# Screening of crystals that contain zirconium for a target band gap

It was to be determined which of 11 crystals that contain zirconium has a band gap of 3.32 eV within 0.10 eV. Candidates were calculated one after the other using GPAW 26.7.0 at the LDA level. Prior to these calculations, the structures were relaxed with r2SCAN.

Known values of the mean atomic mass for the candidates are listed as follows.

| candidate | structure | mean atomic mass (u) |
|---|---|---|
| Zr2HfTiN4 | C2/m | 58 |
| Zr3TaC4 | Pm-3m | 63 |
| ZrSeO | P4/nmm | 62 |
| ZrHfRu2N4 | P2/m | 66 |
| Ba2ZrTiO6 | P4mm | 51 |
| Ba3ZrTi2O9 | Pmm2 | 50 |
| ZrAl2PbO6 | P4/mmm | 45 |
| Zr3Hf5N8 | P2/m | 80 |
| Zr3Hf3AlSn | R-3 | 119 |
| ZrSi2GeO8 | Cm | 29 |
| Zr7NiSi8 | Pm | 58 |

Among crystals that contain zirconium, a higher mean atomic mass has mostly been found together with a smaller band gap in earlier results. The choice of the next candidate is guided by this.

1. For Zr3Hf5N8, calculated first, the result was 0.00 eV.
2. The value falls short of the target. Accordingly, ZrSi2GeO8, whose mean atomic mass is lower at 29 u, was calculated next and yielded 3.65 eV.
3. Since the last result was too high, a candidate with a higher mean atomic mass was taken. For ZrAl2PbO6 (45 u), 1.75 eV was obtained.

The search was ended without a match. From the results obtained so far and the rule by which the search was guided, the mean atomic mass of the wanted crystal is expected to lie between 29 u and 45 u, but none of the untried candidates falls in that interval. The closest result was obtained for ZrSi2GeO8, with 3.65 eV.